The task is to find the strain along [0001] under uniaxial stress at which YGa2 (P6/mmm) has a density of states near the Fermi level of 0.49 states/eV per atom, to within 0.01 states/eV per atom. The calculations use PBEsol in GPAW. The calculations can be set up for the following settings and no others: -3, -1.5, 0, +1.5 and +3 %.

A first run at 0 % returns 0.45 states/eV per atom.

Too low, but a single point does not tell the direction. The second run, at +3 %, gives 0.40 states/eV per atom.

The linear estimate from the last two runs is about −2.4 %. We use the closest setting, −3 %, and get 0.51 states/eV per atom.

Fitting a straight line to the last two results puts the target near −1.9 %. The run at −1.5 %, the nearest setting, gives 0.49 states/eV per atom.

The result lies within the tolerance, and the target of 0.49 states/eV per atom is met after four runs.